Aim: find the biaxial strain in the (001) plane at which InAs (zinc blende) has a maximum zone-centre phonon frequency without LO shift of 232 cm⁻¹, within 1 cm⁻¹. Method: GFN1-xTB, run in tblite 0.8.0. Calculations are limited to -2, -1, 0, +1 and +2 %.

Starting at 0 %, the value comes out at 228 cm⁻¹. Too low. The direction is not yet known, so a second run is made at -1 %. It gives 232 cm⁻¹. That meets the target of 232 cm⁻¹ within the tolerance, so no further runs are needed.